Setting the strain along [001] under uniaxial stress to reach a chosen minimum direct gap in TeSe5 (P1)

The aim is to find the strain along [001] under uniaxial stress that gives TeSe5 (P1) a minimum direct gap of 0.758 eV, to within 0.010 eV. We run calculations with GLLB-SC in GPAW 26.7.0 to find it. The crystal structures were relaxed with PBEsol before these calculations. The runs are limited to -3, -2, -1 and 0 %.

The first result, at 0 %, is 0.628 eV. The search started at one end of the range, and the result was too low. That leaves only the settings on one side. I chose -1 % for the next run. The result was 0.694 eV. We draw a straight line through the last two results. It meets the target at about -2.0 %. So we run at -2 %, the closest available setting, and get 0.762 eV. This result is within the tolerance. The search took three runs in total.